To find out which biaxial strain in the (0001) plane gives Ga4SeS3 (P3m1) a band gap of 1.56 eV, within 0.01 eV, we carry out a series of PBE+D3(BJ) calculations in VASP. Calculations are available only at the following settings: -2.4, -1.6, -0.8 and 0 %.

The search opens with a run at 0 %, which gives 1.39 eV. The opening run was placed at the edge of the range of settings. Its result fell short of the target, which leaves only the settings on one side to explore. Moving to -0.8 % gives 1.50 eV. The last two runs, joined by a straight line, suggest about -1.24 %. We therefore try -1.6 %, the nearest available setting, which gives 1.56 eV. The result lies within the tolerance of the target value, so no further runs are needed.